## Finding the thickness of a film with (110) faces at which BeO (P4_2/mnm) reaches a target minimum direct gap

This section seeks the thickness of a film with (110) faces that brings the minimum direct gap of BeO (P4_2/mnm) to 6.03 eV, within 0.02 eV. The calculations are done with r2SCAN in the unnamed plane-wave code. Within this work, runs are possible at 4.9, 8.2, 11.4 and 14.7 Å and at no other settings.

With 11.4 Å as the first setting, the result is 6.12 eV.
This is too high, and a single run does not show which way to go, so a second run is made at 8.2 Å. It gives 6.03 eV.
The tolerance is satisfied at this point, which concludes the search.